**The biaxial strain in the (001) plane needed for a given density of Rb2Se (antifluorite)**

For Rb2Se (antifluorite), the task is to find the biaxial strain in the (001) plane at which the density comes to 3.01 g/cm³, give or take 0.01 g/cm³. The runs were done with PBE in GPAW 26.7.0. Keep in mind that we can only run the calculations at -1.2, 0, +1.2 and +2.4 %, so the answer has to be one of those settings.

I started at +1.2 %, which gives 3.06 g/cm³.

The current result is too high, and stretching a crystal usually lowers its density. Putting those two together, the next setting to try was +2.4 %. It gave 3.01 g/cm³.

Since this is within the tolerance, the search is finished, with two runs in total.